### Search among crystals that contain gallium for a target effective electron mass

I looked for a crystal among 8 crystals that contain gallium with an effective electron mass of 0.175 mₑ, within 0.010 mₑ, calculating the effective electron mass for one candidate at a time with PBEsol in Quantum ESPRESSO. For reference, the candidates and their band gap, known from earlier calculations, are:

```json
[
  {"candidate": "ScAl2GaN4", "structure": "R-3m", "band gap (eV)": 1.23},
  {"candidate": "Y2Ga3InN6", "structure": "P31m", "band gap (eV)": 0.96},
  {"candidate": "AlGaSbP", "structure": "P222_1", "band gap (eV)": 0.35},
  {"candidate": "ScGaIn4N6", "structure": "Cm", "band gap (eV)": 0.93},
  {"candidate": "ScGaCu2O4", "structure": "P-6m2", "band gap (eV)": 0.95},
  {"candidate": "ScAl3Ga4N8", "structure": "Pm", "band gap (eV)": 2.72},
  {"candidate": "YGa2InN4", "structure": "P-42m", "band gap (eV)": 0.88},
  {"candidate": "YAl2GaO6", "structure": "R32", "band gap (eV)": 2.69}
]
```

In earlier results for crystals that contain gallium, the ones whose band gap is larger mostly have an effective electron mass that is larger. This trend, which I apply only within crystals that contain gallium, guided the choice. The first candidate is ScAl2GaN4, whose effective electron mass comes out as 0.458 mₑ. The value is above the target. Moving to a smaller band gap, I calculated AlGaSbP, whose band gap is 0.35 eV, and found 0.101 mₑ. To raise the result, I turned to YGa2InN4, which has a larger band gap of 0.88 eV. Its result is 0.169 mₑ. With this result, the crystal meets the target value 0.175 mₑ, and no further candidates were needed.